**Matching a required longitudinal speed of sound within crystals of the CsCl type**

The task is to find, among 12 crystals of the CsCl type, one whose longitudinal speed of sound equals 6.15 km/s within 0.10 km/s. Each candidate is calculated in turn with UPET at the PET-OMat-S level. For each candidate, the volume per atom from earlier calculations is given in the table below.

```
candidate	volume per atom (Å³)
HfCu	16.91
ScAg	20.30
VCr	12.38
AlCo	11.59
MnRu	13.41
InNi	15.59
FeRu	12.96
FeRh	13.54
TiNi	13.56
TiFe	12.88
CaPd	22.19
CoGe	12.53
```

For crystals of the CsCl type, a lower longitudinal speed of sound has mostly been found together with a larger volume per atom in earlier results, and candidates are chosen on this basis. Starting with InNi, the result is 4.22 km/s. The value falls short of the target. Next, AlCo is chosen for its smaller volume per atom (11.59 Å³), and 7.12 km/s is obtained. A straight line through the last two results puts the target at a volume per atom of about 12.93 Å³. Of the remaining candidates, FeRu comes nearest (12.96 Å³) and gives 5.51 km/s. By a straight line through the last two points, the target lies near a volume per atom of 12.42 Å³. VCr, with 12.38 Å³, comes closest and gives 6.15 km/s. For VCr, 6.15 km/s is found, which satisfies the target. In all, four runs were required.